Using PBEsol in the unnamed code, we calculate the formation energy of 10 crystals that contain aluminium one at a time until one comes to -2.42 eV/atom, within 0.10 eV/atom.

The table below gives the volume per atom for each candidate, as obtained in earlier calculations.

```json
[
  {"candidate": "ScAlIn2O6", "structure": "C2/m", "volume per atom (Å³)": 11.0},
  {"candidate": "TiAl4Co", "structure": "Amm2", "volume per atom (Å³)": 14.2},
  {"candidate": "Al4AsP3", "structure": "R3m", "volume per atom (Å³)": 21.0},
  {"candidate": "AlCuRu2", "structure": "Heusler", "volume per atom (Å³)": 12.8},
  {"candidate": "SrZrAl2O6", "structure": "R32", "volume per atom (Å³)": 10.2},
  {"candidate": "BaHfAl2O6", "structure": "R32", "volume per atom (Å³)": 10.7},
  {"candidate": "Al4CuW", "structure": "I4/mmm", "volume per atom (Å³)": 17.5},
  {"candidate": "ZrAl2PbO6", "structure": "R32", "volume per atom (Å³)": 10.4},
  {"candidate": "AlSb", "structure": "Cmcm", "volume per atom (Å³)": 22.9},
  {"candidate": "Al4CoNiRu2", "structure": "I4/mmm", "volume per atom (Å³)": 12.4}
]
```

Previous results for crystals that contain aluminium point to a simple trend, in which those with a larger volume per atom mostly also have a higher formation energy. The choice of candidates follows this trend.

Starting with TiAl4Co, we get -0.35 eV/atom.

The result is above the target, so we pick a crystal with a smaller volume per atom. ZrAl2PbO6, at 10.4 Å³, gives -2.62 eV/atom.

Drawing a straight line through the last two points, we expect the target at a volume per atom of roughly 10.7 Å³. BaHfAl2O6, with 10.7 Å³, is nearest among those left. Its result is -2.96 eV/atom.

BaHfAl2O6 takes us further from the target, which the rule of thumb does not predict. The volume per atom alone does not decide the outcome, so the search goes on. To bring the result up, we choose Al4CoNiRu2, whose volume per atom is larger at 12.4 Å³. The calculation gives -0.65 eV/atom.

The straight line through the last two results meets the target at a volume per atom of about 11.1 Å³, so ScAlIn2O6, with 11.0 Å³, comes next. It gives -2.39 eV/atom.

The value agrees with the target within the tolerance, and the search is complete after five runs.